At what strain along [0001] under uniaxial stress does the volume per atom of In3AsPN (P3m1) reach 23.64 Å³, to within 0.02 Å³? We answer this with calculations using PBE in Quantum ESPRESSO 7.5. We can carry out runs at -1.5, -0.75, 0, +0.75 and +1.5 % and at no other settings.

Starting at 0 %, we find 23.72 Å³. So far the value is too high. Physics gives a clear hint here: stretching a crystal usually gives it more volume. Following that hint, we move to -0.75 % and obtain 23.64 Å³. This is within the tolerance, and the search ends here after two runs.